**Searching films that contain phosphorus for a chosen electron affinity**

The question is which of 12 films that contain phosphorus has an electron affinity of 3.59 eV, within 0.07 eV. We calculate the electron affinity with r2SCAN+rVV10 in the unnamed code, one candidate at a time.

From earlier calculations, we already know the band gap of each candidate:

```json
[
  {"candidate": "Ga3As2P(100)", "crystal structure": "I-4m2", "film": "10.0 Å", "band gap (eV)": 1.03},
  {"candidate": "Al4As3P(10-10)", "crystal structure": "–", "film": "14 Å, P at the surface", "band gap (eV)": 1.93},
  {"candidate": "GaP(110)", "crystal structure": "zinc blende", "film": "7.8 Å", "band gap (eV)": 1.46},
  {"candidate": "Al3GaP2N2(11-20)", "crystal structure": "P3m1", "film": "5.2 Å", "band gap (eV)": 1.65},
  {"candidate": "SrCaCu2P2(11-20)", "crystal structure": "P-3m1", "film": "6.0 Å", "band gap (eV)": 0.67},
  {"candidate": "BeCdSn2P4(100)", "crystal structure": "I-4", "film": "14.2 Å", "band gap (eV)": 0.17},
  {"candidate": "Al4SbAsP2(11-20)", "crystal structure": "R3m", "film": "4.0 Å", "band gap (eV)": 2.25},
  {"candidate": "Al5As3P2(11-20)", "crystal structure": "R3m", "film": "8.0 Å", "band gap (eV)": 1.56},
  {"candidate": "AlGa3PN3(010)", "crystal structure": "Cm", "film": "6.7 Å", "band gap (eV)": 2.00},
  {"candidate": "YPO4(110)", "crystal structure": "I4_1/amd", "film": "7.3 Å", "band gap (eV)": 5.24},
  {"candidate": "LaZnPO(100)", "crystal structure": "P4/nmm", "film": "8.0 Å", "band gap (eV)": 1.51},
  {"candidate": "In3SbAsP(100)", "crystal structure": "Imm2", "film": "8.7 Å", "band gap (eV)": 0.91}
]
```

Earlier results for films that contain phosphorus show that those with a larger band gap mostly have a smaller electron affinity. That gives us a way to choose the next candidate.

Let's begin with In3SbAsP(100). Its electron affinity is 4.00 eV.

The value is above the target, so we move to Al3GaP2N2(11-20), with its larger band gap of 1.65 eV. It gives 3.98 eV.

The result is above the target, so we pick a crystal with a larger band gap, namely Al4SbAsP2(11-20) at 2.25 eV, and get 3.65 eV.

This result falls within the tolerance, which makes this crystal the one being looked for.